Search over biaxial strain in the (0001) plane for a prescribed minimum optical phonon frequency of LiHF2 (R-3m)

This section describes a search for the biaxial strain in the (0001) plane that brings the minimum optical phonon frequency of LiHF2 (R-3m) to 150.40 cm⁻¹, within 0.40 cm⁻¹. All runs use PBE in VASP. Runs can be carried out at -2, -1, 0, +1 and +2 % only.

At -2 %, the starting point, the calculation returns 156.03 cm⁻¹. At the extreme setting used first, the computed value is too high. The remaining settings lie on a single side, and 0 % is taken next. It gives 152.94 cm⁻¹. On a linear estimate from the last two runs, the target lies near +1.6 %. The closest setting available is +2 %, and the result there is 147.42 cm⁻¹. A straight line through the last two runs reaches the target at about +0.9 %. The nearest available setting is +1 %, which gives 150.54 cm⁻¹. The result matches the target within the tolerance, and the workflow stops after four runs.